The task is to find, among 13 crystals of space group C2/m, a crystal with a formation energy of −1.7495 eV/atom. The tolerance is 0.0700 eV/atom. The calculations use PBE in VASP 6.6.1, one candidate at a time. The following table lists the mean nearest-neighbour distance of the candidates. Each value is taken from earlier calculations.

| candidate | mean nearest-neighbour distance (Å) |
|---|---|
| Co2NiSn2S2 | 2.3273 |
| Ca4NbSbS8 | 2.5703 |
| MnGeS2 | 2.6160 |
| Pb2SO5 | 1.8083 |
| KYAg8 | 2.8782 |
| Ca2ZrTiO6 | 2.0640 |
| HgPtSe2 | 2.4898 |
| WMo2N3 | 2.1760 |
| MoPb2O5 | 1.9916 |
| Al5In | 2.8864 |
| Pt2MoSnS8 | 2.4309 |
| In4GeO8 | 2.0298 |
| Pt2IrTe6 | 2.6876 |

For crystals of space group C2/m, earlier results link mean nearest-neighbour distance and formation energy. When the mean nearest-neighbour distance is larger, the formation energy is mostly higher as well. This guides the search.

First, Pt2MoSnS8 is calculated. Its formation energy is −0.3304 eV/atom.

The value lies above the target. So the next candidate should have a smaller mean nearest-neighbour distance. We take MoPb2O5, whose mean nearest-neighbour distance is 1.9916 Å. The result is −1.7072 eV/atom.

The value meets the target of −1.7495 eV/atom. The search ends with this crystal.